## Finding the strain along [111] under uniaxial stress that gives AlNi (CsCl type) a chosen volume per atom

The volume per atom of AlNi (CsCl type) is to be brought to 11.50 Å³, within 0.01 Å³, by a suitable choice of strain along [111] under uniaxial stress. The calculations use EAM in LAMMPS 22 Jul 2025. Only the settings -2, -1, 0, +1 and +2 % are available for runs.

A first run is made at 0 %. It gives 11.36 Å³. Here the value is too low, and stretching a crystal usually gives it more volume. This points to +1 % as the next setting, which yields 11.43 Å³. A straight line through the last two runs reaches the target at about +2.0 %. The nearest available setting is +2 %, which gives 11.50 Å³. The target of 11.50 Å³ is met at +2 %, with a value of 11.50 Å³, after three runs.